# Among crystals that contain manganese, a crystal with the wanted band gap

The task is to find, among 14 crystals that contain manganese, a crystal with a band gap of 1.1 eV within 0.1 eV. We calculate one candidate after another with HSEsol, using VASP. For the geometry, we rely on a prior relaxation with r2SCAN. Before the search, we collect the known mean atomic mass of every candidate in a table.

```
candidate           mean atomic mass (u)
MnH4Br2O2 (C2/m)                      28
Mn3WO6 (R-3)                          44
BaMnSbF (P4/nmm)                      83
Ba2MnTeO6 (Fm-3m)                     55
MnAlSbS (R3m)                         59
Sr2MnO3 (C2/c)                        46
MnWO4 (P2/c)                          50
MgMnO2 (P2_1/m)                       28
MnCu2GeS4 (Pmn2_1)                    48
Na2MnO3 (C2/m)                        25
MnSO4 (Cmcm)                          25
Sr2MnWO6 (Fm-3m)                      51
Mn3TeO6 (R-3)                         39
Mn3MoO6 (R-3)                         36
```

Among crystals that contain manganese, a higher mean atomic mass mostly goes with a smaller band gap, according to earlier results. This guides which candidate I pick next.

We start with Sr2MnO3, whose band gap comes out at 2.3 eV.

With the result above the target, we turn to a higher mean atomic mass. The candidate MnAlSbS has a mean atomic mass of 59 u and gives 1.2 eV.

The result for MnAlSbS, 1.2 eV, meets the target, and we stop after two runs.